The question addressed here is which of 13 crystals of three elements has a minimum direct gap of 2.6 eV, within 0.1 eV. The minimum direct gap is calculated with WC in GPAW for one candidate at a time. The calculations start from crystal structures that had already been relaxed with r2SCAN.

Each candidate's mean atomic mass is available beforehand and is given in the following table.

| candidate | structure | mean atomic mass (u) |
|---|---|---|
| Tl2SnBr6 | Fm-3m | 111.88 |
| NaCoO2 | R-3m | 28.48 |
| BaMoO4 | I4_1/a | 49.55 |
| Al2GaSb3 | I-4m2 | 81.49 |
| ZnCdTe2 | P3m1 | 108.25 |
| Rb2PtI6 | Fm-3m | 125.27 |
| LiScO2 | I4_1/amd | 20.97 |
| KIO3 | P6_3 | 42.80 |
| Ga6As5P | Cm | 68.66 |
| Tl2SnCl6 | Fm-3m | 82.24 |
| LaTaO4 | P-4m2 | 63.98 |
| Cd5HgTe6 | Cm | 127.35 |
| TiZnO3 | R-3 | 32.25 |

The choice of candidates is guided by earlier results for crystals of three elements, in which the minimum direct gap is mostly smaller where the mean atomic mass is higher.

1. The first crystal calculated is TiZnO3, which gives 3.1 eV.
2. The result lies above the target, so the next candidate should have a higher mean atomic mass. This is KIO3, whose mean atomic mass is 42.80 u, and it yields 4.5 eV.
3. The result for KIO3 moved away from the target, contrary to the rule of thumb, which shows that the mean atomic mass is not all that counts. The search nevertheless continues. With the value too high, the next choice is Tl2SnCl6, which has a higher mean atomic mass of 82.24 u and gives 2.4 eV.
4. From a straight line through the last two results, the target should correspond to a mean atomic mass of roughly 78.48 u, and the nearest remaining candidate, Al2GaSb3 with 81.49 u, gives 0.7 eV.
5. Against the rule of thumb, Al2GaSb3 takes the value further from the target, so the mean atomic mass evidently does not decide the outcome on its own. The search goes on from here. Because the value is below the target, BaMoO4 is tried next, since its mean atomic mass of 49.55 u is lower. It returns 4.0 eV.
6. A linear estimate based on the last two results suggests a mean atomic mass of about 63.10 u. Of the remaining crystals, LaTaO4 (63.98 u) lies nearest to this, and its result is 2.6 eV.

With this result, the crystal in question is identified as the one that was sought, after six runs in total.